Among 13 crystals that contain cadmium, I looked for one with a formation energy of -2.0644 eV/atom, within 0.0900 eV/atom. I calculated the formation energy with MACE-MPA-0 in MACE 0.3.16, one candidate at a time. Each candidate's mean nearest-neighbour distance is known from earlier calculations and is given in the following table.

<table>
<tr><th>candidate</th><th>mean nearest-neighbour distance (Å)</th></tr>
<tr><td>HfCd3 (I4/mmm)</td><td>3.060</td></tr>
<tr><td>MgCdC2O6 (R-3)</td><td>1.484</td></tr>
<tr><td>MnCd3As2I2 (P3m1)</td><td>2.646</td></tr>
<tr><td>Cd4SeS3 (Pm-3m)</td><td>2.784</td></tr>
<tr><td>Sr2CdGeO5 (Pmm2)</td><td>2.085</td></tr>
<tr><td>CdCu2SnS4 (I-42m)</td><td>2.376</td></tr>
<tr><td>Ba2CdO3 (Pnma)</td><td>2.447</td></tr>
<tr><td>Cd6TeSe4S (Cm)</td><td>2.671</td></tr>
<tr><td>Li2Nb2CdO7 (I4/mmm)</td><td>2.057</td></tr>
<tr><td>CaZn10Cd (P6/mmm)</td><td>2.699</td></tr>
<tr><td>Al2CdBi2 (Cmmm)</td><td>2.919</td></tr>
<tr><td>Cd2Cu2Ag2GeSnSe8 (C2)</td><td>2.503</td></tr>
<tr><td>ZnCdSn2Sb4 (Ama2)</td><td>2.719</td></tr>
</table>

I chose candidates using a trend from earlier results for crystals that contain cadmium. Within this group, a larger mean nearest-neighbour distance is mostly accompanied by a higher formation energy.

I calculated ZnCdSn2Sb4 first. The result was -0.0236 eV/atom.

Since the result was too high, the next candidate needed a smaller mean nearest-neighbour distance. I chose Li2Nb2CdO7, with 2.057 Å, and got -2.2998 eV/atom.

From a linear estimate through the last two results, the target lies near a mean nearest-neighbour distance of 2.125 Å. The closest remaining candidate is Sr2CdGeO5, at 2.085 Å. It gave -2.0268 eV/atom.

Since this result is within the tolerance, I stopped here. This is the crystal the search was for.